## In2O3 (R-3c): adjusting the biaxial strain in the (11-20) plane to reach a given mean nearest-neighbour distance

We want to know the biaxial strain in the (11-20) plane for which the mean nearest-neighbour distance of In2O3 (R-3c) comes to 2.1318 Å within 0.0005 Å. Calculations with PBEsol, carried out in the unnamed code, will tell us. Keep in mind that runs are available only at -1.5, -0.75, 0, +0.75 and +1.5 %, so the answer has to be one of these values.

A first run at 0 % gives a value of 2.1306 Å. Since the value is too low and stretching a crystal usually moves its atoms apart, there is no need to test settings on the other side. The next run, at +0.75 %, produces 2.1318 Å. That is close enough to the target of 2.1318 Å, and the search stops after two runs.